Here the density of GaSb (zinc blende) should come out at 5.332 g/cm³, within 0.010 g/cm³. The unknown is the share of Sb replaced by As. We search for it with PBEsol runs in GPAW 26.7.0. Bear in mind that the runs are limited to 0, 25, 50 and 75 %.

We start at 25 %. The result is 5.500 g/cm³. That is too high. One run cannot show which way to go, so we try a second setting, at 75 %. It gives 5.325 g/cm³. That is close enough to 5.332 g/cm³. The search stops after two runs. Between the runs, interpolation gives about 73.0 % for exactly 5.332 g/cm³.